# Searching over share of Te replaced by S for a target Young's modulus in PbTe (rock salt)

The aim here is to find the share of Te replaced by S that gives PbTe (rock salt) a Young's modulus of 72.07 GPa, within 0.70 GPa. I ran the calculations with PBEsol in Quantum ESPRESSO. Runs can be done at 0, 25, 50, 75 and 100 % and at no other setting.

I began with a run at 0 % and got 68.24 GPa. The first run, made at the limit of the available settings, produced a value that was too low. All remaining candidates therefore lay on one side of it, and of these I took 25 %, which gave 69.86 GPa. A straight line through the last two runs reaches the target at about 59 %. The nearest setting available is 50 %, and it gave 72.38 GPa. Since this lies within the tolerance, no further runs were needed. The search took three runs in total.

Here is the complete list of runs, in the sequence in which I made them:

```
share replaced (%),Young's modulus (GPa)
0,68.24
25,69.86
50,72.38
```